**Data on GeN2 (Pa-3): thickness of a film with (001) faces and the resulting mean nearest-neighbour distance**

At which thickness of a film with (001) faces does the mean nearest-neighbour distance of GeN2 (Pa-3) come to 1.65 Å, within 0.01 Å? Calculations with MACE-MPA-0+D3(BJ) in MACE are used to answer this. Calculations are available only at the following settings: 4.7, 7, 9.4 and 11.7 Å.

The first run, at 9.4 Å, gives 1.63 Å. This is too low, and one run does not show which way to move, so a second run is made at 7 Å. It gives 1.60 Å. The last step went the wrong way, so the next run is at 11.7 Å, on the other side. It gives 1.65 Å. That is close enough to 1.65 Å, and no further runs are made. In total three runs were needed.

The table below lists every run described above, in the order in which it was carried out.

| thickness (Å) | mean nearest-neighbour distance (Å) |
|---|---|
| 9.4 | 1.63 |
| 7 | 1.60 |
| 11.7 | 1.65 |